Finding a crystal with the wanted Debye temperature among crystals that contain zirconium

To find which of 13 crystals that contain zirconium had a Debye temperature of 474 K (tolerance 10 K), I calculated the Debye temperature candidate by candidate using MACE with MACE-MPA-0.

The mean nearest-neighbour distance of each candidate was already known from earlier calculations:

```
candidate	mean nearest-neighbour distance (Å)
Sc2ZrRu3P3 (Amm2)	2.540
ZrTiVN3 (Imm2)	2.119
Zr2TiNbO8 (Pmmm)	2.055
Ba2ZrPbO6 (P4/mmm)	2.307
ZrPdSi (P-62m)	2.615
Ca2ZrHfS6 (Pmc2_1)	2.583
ZrHf2CN2 (I4/mmm)	2.262
ZrZn2Ga (P4/mmm)	2.849
Zr2Si3GeN8 (C2/m)	1.888
Ba2ZrSnO6 (P4/mmm)	2.272
SrZrO3 (Pnma)	2.210
ZrHfVN3 (P-3m1)	2.193
ZrNbSi2O8 (I-4m2)	1.726
```

Among crystals that contain zirconium, earlier results showed mean nearest-neighbour distance and Debye temperature mostly moving in opposite directions: a larger mean nearest-neighbour distance usually meant a lower Debye temperature. This guided the choice.

My first pick was Ba2ZrPbO6, with a result of 408 K. That was too low, so I took a crystal with a smaller mean nearest-neighbour distance next: ZrTiVN3, with a mean nearest-neighbour distance of 2.119 Å. It gave 600 K. From a linear estimate based on the last two results, the target corresponded to a mean nearest-neighbour distance of roughly 2.242 Å. The closest remaining candidate was ZrHf2CN2, at 2.262 Å, which gave 554 K. Since the value was too high, I went for Ba2ZrSnO6, with a larger mean nearest-neighbour distance of 2.272 Å. It came out at 482 K. With this crystal inside the tolerance, the search was complete after four runs.